# Finding the biaxial strain in the (001) plane at which Zr2ZnAl2Ni (C2/m) reaches a target mean nearest-neighbour distance

The question is at which biaxial strain in the (001) plane the mean nearest-neighbour distance of Zr2ZnAl2Ni (C2/m) reaches 2.5679 Å, within 0.0020 Å. This can be answered with calculations using PBE in CP2K 2026.2. Runs can be set up at -3, -2, -1 and 0 %, but not at any setting other than these.

Starting at 0 %, the calculation gives 2.5799 Å. So far the result is too high, and because stretching a crystal usually moves its atoms apart, the search moves to -1 %. That run gives 2.5670 Å. That counts as a match for the target, and the search is finished after two runs.